Calculations with HSE06@PBE in GPAW 26.7.0 search 17 crystals that contain selenium for a band gap of 0.94 eV, within 0.10 eV. One candidate is calculated at a time. All structures were first relaxed with PBE. The values were then calculated on these structures. Each candidate's mean atomic mass is known beforehand, as listed below.

```
candidate      structure  mean atomic mass (u)
SrSe           rock salt                  83.3
SeO3                Pnma                  31.7
Be2SeS             P-4m2                  32.3
TeSe8                 P1                  84.4
Zn3Hg3TeSe3S2       P31m                 102.2
Mg2Cd3TeSe4           Cm                  82.9
Mg2Zn4SeS5          P3m1                  45.8
BeSe            P4_2/mnm                  44.0
K2Au2GeSe4          Fddd                  95.6
Pb4Se3S            Pm-3m                 137.2
Bi2Sb2Te5Se           Pm                 137.8
MgZn2CdTe3Se          Pm                  91.2
Zn3CdTeSeS2         Pmm2                  72.4
ZrSe2              I-42d                  83.1
CdHSeCl           P6_3mc                  57.0
MgSnPb4Se2S4          Pm                 104.8
Zn8SeS7             P3m1                  51.7
```

The search was guided by earlier results for crystals that contain selenium. In these, the band gap is mostly smaller where the mean atomic mass is higher. First, MgSnPb4Se2S4 is tried. It gives a band gap of 0.49 eV. This lies below the target. A lower mean atomic mass is needed. MgZn2CdTe3Se has 91.2 u and gives 1.62 eV. A straight line through the last two results puts the target at a mean atomic mass of about 99.4 u. Of the remaining candidates, Zn3Hg3TeSe3S2 comes nearest, with 102.2 u. It gives 0.88 eV. The crystal meets the condition. The search took three runs.